Here the target is a minimum direct gap of 1.171 eV for Ga2SeS (P6_3mc), within 0.020 eV, and the quantity we vary is the biaxial strain in the (0001) plane. Calculations are done with revPBE+D3 in GPAW. Keep in mind that calculations are available only at -0.75, 0, +0.75 and +1.5 %, so the answer has to be one of these settings.

The calculation at 0 % comes out at 1.014 eV. Since the result lies below the target and a single run shows no trend, we add a run at +0.75 %. It gives 0.862 eV. Drawing a straight line through the last two results, we expect the target at about -0.77 %. The nearest setting we can use is -0.75 %, and it gives 1.176 eV. That is close enough to the target of 1.171 eV, and the search ends after three runs.